## Which of the crystals of four elements comes closest to the target effective electron mass

Using AM05 in VASP 6.6.1, we searched among 11 crystals of four elements for one whose effective electron mass is 0.129 mₑ, allowing a deviation of 0.030 mₑ, and calculated the candidates one by one. Before these calculations, the crystal structures had been relaxed with PBE. As a starting point, the band gap of each candidate, obtained in earlier calculations, is given in the table below.

\begin{tabular}{lr}
\hline
candidate & band gap (eV) \\
\hline
Al2Ga2InAs5 (Cm) & 0.53 \\
LuYSc2O6 (P4/mmm) & 2.45 \\
SiGe2SnO8 (P-1) & 1.48 \\
LiNb2HO6 (R3) & 3.04 \\
Cs2KScH6 (Fm-3m) & 2.72 \\
Zr2HfSiO8 (Pmm2) & 1.65 \\
MgZn3Cd2O6 (C2) & 0.56 \\
ScAl2In3N6 (P31m) & 1.26 \\
Ba2SrSn3O9 (P-3m1) & 0.59 \\
LaYAl2O6 (Imm2) & 4.12 \\
Cs2CdSnI6 (P4/m) & 0.69 \\
\hline
\end{tabular}

Since earlier work on crystals of four elements found that a larger band gap usually accompanies a larger effective electron mass, the candidates were chosen with this in mind. The search opened with Cs2KScH6, which gave 0.810 mₑ. This is too high, so we turned next to a crystal with a smaller band gap, namely ScAl2In3N6, whose band gap is 1.26 eV. It gave 0.192 mₑ. With the value above the target, we moved to Cs2CdSnI6, whose band gap of 0.69 eV is smaller, and found 0.355 mₑ. Against our expectation, Cs2CdSnI6 took us further from the target, which shows that the band gap is not the only factor involved. The search went on nonetheless. Since the value lay above the target, the next candidate was MgZn3Cd2O6, which has a smaller band gap of 0.56 eV, and its calculation returned 0.127 mₑ. This is the crystal that was sought, so the search ended here after four runs.